# Data on Mo (bcc): share of Mo replaced by Ta and the resulting Young's modulus

The aim is to find the share of Mo replaced by Ta at which the Young's modulus of Mo (bcc) reaches 236.0 GPa, to within 7.0 GPa. The Young's modulus is calculated with PBEsol in VASP 6.6.1. Calculations are available only at the following settings: 0, 25, 50, 75 and 100 %.

A first calculation at 75 % gives 189.4 GPa.

The value is too low. As a single run gives no direction, a second is made at 100 %, giving 185.1 GPa.

That moved away from the target, so the search turns to 50 %, on the opposite side, which gives 236.7 GPa.

This is within the tolerance, and the search ends after three runs.

By interpolation, the value would be exactly 236.0 GPa at about 50.4 %.